# Tuning the density of Pt (fcc) through the share of Pt replaced by Ir

We now ask at which share of Pt replaced by Ir the density of Pt (fcc) reaches 21.42 g/cm³, to within 0.06 g/cm³, and we answer this with calculations using PET-OMat-S in UPET. The calculations, however, can be carried out only at 0, 25, 50, 75 and 100 %, so any answer has to come from among these settings.

Our first run is made at 0 % and returns 20.73 g/cm³. The first run was made at one end of the range of settings, and its value came out too low. Only settings on one side of it are left to try, so we turn next to 25 %, which gives 21.02 g/cm³.

If we draw a straight line through the last two results, it meets the target at roughly 59 %. We therefore run at 50 %, the closest setting available, and obtain 21.40 g/cm³. The result therefore lies close enough to the target of 21.42 g/cm³, and we stop after three runs.